## Screening films with (110) faces by surface energy

The task was to find, among 12 films with (110) faces, one whose surface energy was 3.034 J/m² within 0.100 J/m². Candidates were calculated one at a time with PBE in SIESTA 5.4.2. The table below lists the mean nearest-neighbour distance of each candidate from earlier calculations.

| candidate | crystal structure | film | mean nearest-neighbour distance (Å) |
|---|---|---|---|
| Al(110) | fcc | 8.5 Å | 2.82 |
| CdTe(110) | rock salt | 6.4 Å | 3.02 |
| ZnTe(110) | zinc blende | 19.7 Å | 2.69 |
| Na2Se(110) | antifluorite | 9.7 Å | 2.90 |
| BN(110) | zinc blende | 9.0 Å | 1.53 |
| LiAg(110) | CsCl type | 9.0 Å | 2.71 |
| NiCu(110) | P4/mmm | 7.0 Å | 2.46 |
| ScInN2(110) | P4/mmm | 4.6 Å | 2.21 |
| MgRh(110) | CsCl type | 6.6 Å | 2.67 |
| HgRu2Si(110) | P4/mmm | 4.1 Å | 2.58 |
| Ir(110) | fcc | 6.8 Å | 2.61 |
| AlCu(110) | P4/mmm | 6.2 Å | 2.61 |

Earlier results for films with (110) faces showed that those with a larger mean nearest-neighbour distance mostly had a lower surface energy, and this guided the choice.

We started with ScInN2(110), which gave 0.929 J/m². Since the result was too low, we chose BN(110), with a smaller mean nearest-neighbour distance of 1.53 Å. It gave 3.074 J/m². That matched the target of 3.034 J/m², so the search stopped after two runs.